I wanted to find the pressure at which Al2CoRu (P4/mmm) had a volume per atom of 11.94 Å³, to within 0.03 Å³, and ran r2SCAN calculations in VASP to find it. The calculations could only be run at 0, 3, 6 and 9 GPa.

The first run, at 0 GPa, gave 12.34 Å³. With the result too high, I used the fact that pressure lowers the volume per atom to pick the side of the next step. 6 GPa gave 12.00 Å³. Right direction, not far enough. The next run, further along at 9 GPa, gave 11.85 Å³. No setting hit the target. The results for 6 GPa and 9 GPa, which are neighbours among the available settings, bracketed 11.94 Å³, but neither was within the tolerance. The closest was 6 GPa at 12.00 Å³, and a straight line between the two results reaches the target at about 7.2 GPa.